# Thickness of a film with (110) faces as a means of setting the density of states at the Fermi level of TiN (rock salt)

Using the unnamed code and r2SCAN, a series of runs was performed on TiN (rock salt) to locate the thickness of a film with (110) faces at which its density of states at the Fermi level equals 0.478 states/eV per atom within 0.002 states/eV per atom. Calculations are available only at 4.5, 5.9, 7.4 and 8.9 Å.

Starting at 8.9 Å, the calculation returns 0.369 states/eV per atom. With the first run at the outermost setting and its value too low, only settings on the opposite side are left to consider. The next run, at 5.9 Å, gives 0.478 states/eV per atom. The tolerance is satisfied with this run, which concludes the search after two runs.